### How pressure controls the lattice parameter a of GaInN2 (P3m1)

Goal of this search: a lattice parameter a of 3.366 Å for GaInN2 (P3m1), with a tolerance of 0.003 Å. The setting varied is pressure. Calculations use PBE in VASP. The choice of settings is fixed. Calculations can be done at 0, 2, 4, 6 and 8 GPa, and at no other values.

At 8 GPa, the first run gives 3.336 Å. We know that pressure usually shortens the lattice parameters. The current value is too low. This points to 6 GPa as the next setting. The result is 3.350 Å. Next comes a linear estimate. The last two runs point to about 3.7 GPa. At 4 GPa, the closest setting, the result is 3.365 Å. The result matches 3.366 Å within the tolerance. We stop here.

The table below lists every run described above, in the order in which it was made.

```json
[
  {"pressure (GPa)": 8, "a (Å)": 3.336},
  {"pressure (GPa)": 6, "a (Å)": 3.350},
  {"pressure (GPa)": 4, "a (Å)": 3.365}
]
```